Determination of the thickness of a film with (110) faces yielding a specified surface energy for CoMoSi (half-Heusler)

Calculations with PBE in GPAW were used to find the thickness of a film with (110) faces at which CoMoSi (half-Heusler) attains a surface energy of 2.012 J/m², within 0.010 J/m². Only the values 3.9, 5.9, 7.8 and 9.8 Å can be sampled in the calculations.

The first run, at 9.8 Å, gave 1.850 J/m².

With the first run placed at the end of the range and its value found to be too low, the settings on one side were excluded. The calculation at 5.9 Å followed and gave 2.005 J/m².

This result is within the tolerance, so the search was concluded.